### Finding the biaxial strain in the (11-20) plane that gives SiO2 (P3_121) the wanted density

Here's the question: at which biaxial strain in the (11-20) plane does the density of SiO2 (P3_121) reach 2.46 g/cm³, to within 0.01 g/cm³? We answer it with PET-OMat-S calculations in UPET 0.3.1. Before guessing, remember that the setting can only be 0, +1, +2 and +3 %, because those are the runs we are able to do.

At 0 %, the first calculation comes out at 2.50 g/cm³. So far the result is too high. We know that stretching a crystal usually lowers its density. That points us to +2 %, which comes out at 2.41 g/cm³. Drawing a straight line through these two points, the target falls at roughly +0.9 %. We go to +1 %, the closest setting we can use, and get 2.46 g/cm³. So we are within the tolerance of the target and can stop here.